At which biaxial strain in the (0001) plane does the volume per atom of SiGeN2 (R3m) reach 12.90 Å³, within 0.05 Å³? This is answered by calculations with PBE+D3(BJ) in Quantum ESPRESSO 7.5. Only the settings -2, -1, 0, +1 and +2 % can be computed.

The first run, at 0 %, gives 13.19 Å³.

The value so far is too high. Since stretching a crystal usually gives it more volume, the next setting is -1 %, which gives 12.93 Å³.

This meets the target of 12.90 Å³ within the tolerance. The search is complete.